# Adjustment of biaxial strain in the (110) plane to reach the required band gap of SiO2 (I-42d)

At which biaxial strain in the (110) plane does the band gap of SiO2 (I-42d) come to 7.1 eV, within 0.1 eV? HSE06 calculations in the unnamed code were used to find out. Only the settings 0, +1.5, +3 and +4.5 % were available for runs.

The first run, at 0 %, gave 7.6 eV. The initial setting was at one end of the range, and the result was too high. All remaining candidates lay on one side of it. The next run used +1.5 % and gave 7.5 eV. The last step went the right way but not far enough, so the next run was at +3 %. It gave 7.3 eV. A linear estimate from the last two results put the target at about +4.5 %. The run was made at +4.5 %, the closest setting, and gave 7.1 eV. This satisfied the target value, 7.1 eV, within the tolerance. The search was stopped after four runs.

The runs described above are listed below in the order in which they were carried out.

| strain (%) | band gap (eV) |
|---|---|
| 0 | 7.6 |
| 1.5 | 7.5 |
| 3 | 7.3 |
| 4.5 | 7.1 |